For ZrS3 (P2_1/m), the formation energy is to be brought to -0.8268 eV/atom, within 0.0300 eV/atom, by choice of share of S replaced by Te. Each run is a calculation with rev-vdW-DF2 in VASP. The set of settings for which results can be obtained is limited to 0, 33.3, 66.7, 83.3 and 100 %.

The search begins at 100 %, where the value is -0.7222 eV/atom. The first run, made at the end of the available range, gave too high a value. This leaves the settings on one side only. Of these, 83.3 % is next, and it yields -0.8107 eV/atom. The deviation from the target -0.8268 eV/atom is within the tolerance. The search ends here.